Which of 10 crystals of space group Im-3m that contain tungsten reaches a lattice parameter a of 6.3901 Å, within 0.0090 Å? To answer this, I computed the lattice parameter a of one candidate at a time with PET-OMat-S in UPET. The candidates and their known mean atomic masses are shown in the table below.

| candidate | mean atomic mass (u) |
|---|---|
| Fe5W3 | 104 |
| Ti5W3 | 99 |
| Ag5W3 | 136 |
| Au5W3 | 192 |
| TaAg4W3 | 145 |
| CoW7 | 168 |
| Au7W | 195 |
| Au3W5 | 189 |
| W3Mo5 | 129 |
| Ta5W3 | 182 |

The choice of candidates was guided by earlier results for crystals of space group Im-3m that contain tungsten, in which a higher mean atomic mass was mostly accompanied by a larger lattice parameter a.

1. The first candidate was Ta5W3, for which I obtained a lattice parameter a of 6.5234 Å.
2. The value exceeds the target. I therefore chose a candidate with a lower mean atomic mass, namely TaAg4W3 (145 u), and obtained 6.4638 Å.
3. A straight line through the last two results puts the target at a mean atomic mass of about 99 u. Of the remaining candidates, Ti5W3 comes closest, at 99 u, and it gave 6.3850 Å.

This agrees with 6.3901 Å within the tolerance, so no further candidates needed to be examined.